**A screen of crystals of space group C2/m for a target effective electron mass**

The question is which of 14 crystals of space group C2/m has an effective electron mass of 0.28 mₑ, within 0.02 mₑ. The effective electron mass is calculated for one candidate at a time with PBEsol in SIESTA. Earlier calculations provide the band gap for all candidates. The table gives them.

```
candidate	band gap (eV)
Mg4ZnSe5	1.172
ZrPt2SnS8	0.439
La2Si2O7	4.548
Cd2HgC3N6	1.528
Ca2MgC3N6	3.652
Sc6AlInN8	0.483
Mg4ZnS5	1.908
Mg4ZnO5	3.417
Na2LaYO4	3.852
Sc3GaN4	0.484
LaGaAu2O4	0.888
La2ScAlO6	3.913
BaSrO4	2.547
CdHg2C3N6	1.232
```

This search draws on earlier results for crystals of space group C2/m. In those, the effective electron mass was mostly larger when the band gap was larger. The next candidate is chosen accordingly.

The calculation for BaSrO4 comes first. Its effective electron mass is 1.27 mₑ. This is above the target. The next candidate should have a smaller band gap. The choice is Sc6AlInN8 (0.483 eV), which gives 0.27 mₑ. With this result the search is complete after two runs. This crystal is the answer.